# Determination of the strain along [0001] under uniaxial stress at which Ti3VC2N2 (R-3m) attains a specified mean nearest-neighbour distance

Calculations with PBE in VASP are carried out at several values of the strain along [0001] under uniaxial stress until the mean nearest-neighbour distance of Ti3VC2N2 (R-3m) lies within 0.0006 Å of 2.1089 Å. Calculations are available at the following settings only: -1.6, -0.8, 0, +0.8 and +1.6 %.

The initial run is made at 0 % and gives 2.1120 Å.

The search has so far produced a value that is too high. Because stretching a crystal usually moves its atoms apart, it proceeds to −0.8 %, where the result is 2.1090 Å. The result meets the target within the tolerance, and the search stops here, after two runs.